For Ba3Ti2SnO9 (P4/mmm), a volume per atom of 13.509 Å³ is wanted, with a tolerance of 0.020 Å³. The biaxial strain in the (100) plane is changed from run to run, and the volume per atom is calculated each time with CHGNet 0.3.0 in the chgnet package. The choice of settings is limited, since a run can be set up only at -1, -0.5, 0, +0.5 and +1 %.

First, the calculation is run at 0 %, giving 13.675 Å³. The result obtained so far is too high. This can be corrected by using the fact that stretching a crystal usually gives it more volume. On that basis -0.5 % is chosen, giving 13.590 Å³.

The next setting is found with a straight line through the last two runs, which meets the target at about -0.98 %. At -1 %, the nearest setting available, a value of 13.513 Å³ is obtained. The result is close enough to the target, 13.509 Å³, and no further runs are needed. In total, three runs were made.